For Mg3Sb2 (P-3m1), we look for the biaxial strain in the (11-20) plane at which the mean nearest-neighbour distance equals 2.8794 Å within a tolerance of 0.0004 Å. The answer is found by running PBEsol calculations in VASP at several settings. Runs can be carried out at -1, -0.5, 0, +0.5 and +1 % and at no other settings.

At 0 %, the starting point, the calculation yields 2.8768 Å. The result up to here was too low. Given that stretching a crystal usually moves its atoms apart, the appropriate next setting was +1 %, and it gave 2.8805 Å. From a straight line through the previous two points, the target should lie at about +0.70 %. The run at +0.5 %, the closest setting available, returns 2.8785 Å. Between the neighbouring settings +0.5 % and +1 % the result passes the target of 2.8794 Å, but neither of them lands within the tolerance, and no setting satisfies the search. The nearest result belongs to +0.5 %, with 2.8785 Å. Interpolating linearly between the two gives an estimate of about +0.73 %.

The table below lists every run described above in the order in which it was carried out.

```
strain (%)  mean nearest-neighbour distance (Å)
0                                        2.8768
1                                        2.8805
0.5                                      2.8785
```